The task was to find the biaxial strain in the (10-10) plane that brought the density of AlN (P6_3/mmc) to 3.420 g/cm³, within 0.006 g/cm³. Each run was a PBE calculation done in the unnamed plane-wave code. We could only run calculations at -1.5, -0.75, 0, +0.75 and +1.5 %, so we limited the search to these settings.

We started at -0.75 % and got 3.446 g/cm³. At this point the value was too high. We knew that stretching a crystal usually lowers its density, so we chose +0.75 % as the next setting, on the side that this pointed to. It gave 3.390 g/cm³. The last two runs defined a straight line, which met the target at about -0.05 %. We chose 0 % as the nearest setting, and it gave 3.418 g/cm³. That result fell within the tolerance of the target, and we ended the search after three runs.

The runs described so far are gathered in the following table, in the order in which they were done.

```
strain (%),density (g/cm³)
-0.75,3.446
0.75,3.390
0,3.418
```